**Maximum zone-centre phonon frequency without LO shift of SiGe3 (P3m1) as a function of biaxial strain in the (0001) plane, and where it meets the target**

Using Tersoff in LAMMPS, I looked for the biaxial strain in the (0001) plane that brings the maximum zone-centre phonon frequency without LO shift of SiGe3 (P3m1) to 426.1 cm⁻¹, to within 1.0 cm⁻¹. Keep in mind that we can run it at -1.5, -0.75, 0, +0.75 and +1.5 %, and at no other setting.

The first run, at 0 %, gave 428.8 cm⁻¹. This is above the target, but a single run doesn't show which way to move. A second run at -1.5 % gave 443.4 cm⁻¹. That went the wrong way. The next setting was +1.5 %, on the other side, and it gave 422.3 cm⁻¹. Drawing a straight line through the last two results puts the target at roughly +0.96 %. The closest setting I could use was +0.75 %, and it gave 425.6 cm⁻¹. This result is close enough to 426.1 cm⁻¹, so no further runs are needed. The search took four runs in total.